Calculations with vdW-DF in SIESTA 5.4.2 determine the number of layers that brings the electron affinity of GeS (Pnma) to 3.546 eV within 0.020 eV. Geometries come from a relaxation with rVV10. Only the settings 1, 2, 3 and 4 layers are available for runs.

First run at 4 layers gives 3.582 eV. 3 layers is tried next, as the first run, made at the outermost setting, came out too high and left settings on one side only. Result: 3.537 eV. That matches 3.546 eV within tolerance, and the search stops here, after two runs.